Question: which biaxial strain in the (10-10) plane brings the strain normal to the plane of KIn9Co2 (P6/mmm) to 1.3 %, within 0.3 %? We use MACE-MPA-0 calculations in MACE to find out. Only the settings -3, -1.5, +1.5 and +3 % can be used for the runs.

The first run is at +1.5 %. It gives -1.4 %.

The current value is too low. Because a crystal that is stretched in a plane usually gets thinner across it, the next setting is -1.5 %. This run gives 1.4 %.

That meets the target of 1.3 %. No more runs are needed.

By interpolation between the runs, the value 1.3 % lies at about -1.39 %.